# Finding a crystal with a wanted band gap among crystals that contain nitrogen

Using TPSS in Quantum ESPRESSO, we will calculate the band gap of 13 crystals that contain nitrogen one by one until we find one at 0.86 eV, allowing a deviation of 0.20 eV. One detail to keep in mind is that the crystal structures were relaxed with PBE before these calculations were made. As a starting point, the known mean atomic mass of every candidate is listed in the table below.

```
candidate    structure  mean atomic mass (u)
ZnSiN2            P3m1                 30.37
Sc5Al3N8            Pm                 26.11
Na4IN            P-6m2                 38.81
Na4NCl           P-6m2                 23.57
B4P3N            P-43m                 18.77
Ta3NbV2N6           P3                 68.47
YAl5N6            C2/m                 25.65
HfTaNb4N6         P3m1                 67.93
HfMoN2           P-6m2                 75.61
B4PN3            P-43m                 14.53
ZrMoN2           P-6m2                 53.80
Si3N4             P31c                 20.04
BN         zinc blende                 12.41
```

Here a trend helps: among crystals that contain nitrogen, a higher mean atomic mass mostly goes with a smaller band gap, according to earlier results. This guides which candidate to try next.

The first candidate is Ta3NbV2N6, and its band gap comes out as 0.00 eV. That falls short, so the next candidate is ZrMoN2, with a lower mean atomic mass of 53.80 u. Its result is 0.00 eV. Because the result is too low, we choose Na4IN, whose mean atomic mass of 38.81 u is lower. Its result is 0.00 eV. This is too low, so a crystal with a lower mean atomic mass is taken next: Sc5Al3N8, with 26.11 u. It gives 0.55 eV. Using a straight line through the two latest results, the estimate is a mean atomic mass of about 18.95 u. Of the candidates left, B4P3N (18.77 u) is closest, and its result is 0.69 eV. This crystal matches the target, which ends the search after five runs.